In this exercise we ask at which share of Ti replaced by Nb the formation energy of HfTi3O8 (C222) reaches -2.84 eV/atom, within 0.03 eV/atom. We answer it with SevenNet-0 calculations in SevenNet. Keep in mind that results can be obtained for 0, 33.3, 66.7 and 100 % only, so those are the settings we can check.

The first run, at 33.3 %, gives -3.03 eV/atom. Since the result is too low and one point says nothing about the trend, we also try 100 %. This gives -2.69 eV/atom. A linear estimate from the last two runs puts the target at roughly 71 %. The nearest setting we can use is 66.7 %, which gives -2.86 eV/atom. The result falls within the tolerance, so the search is finished after three runs.